Using r2SCAN in VASP, we look for the biaxial strain in the (001) plane that brings the density of Si2GeO6 (C2) to 3.16 g/cm³, with a tolerance of 0.01 g/cm³. The available settings are limited to 0, +0.8, +1.6 and +2.4 %.

The first calculation is done at 0 %. It comes out at 3.20 g/cm³.

Our current value is too high, and stretching a crystal usually lowers its density. The search therefore moves to +0.8 %, which gives 3.16 g/cm³.

That is within the tolerance, so the search ends here.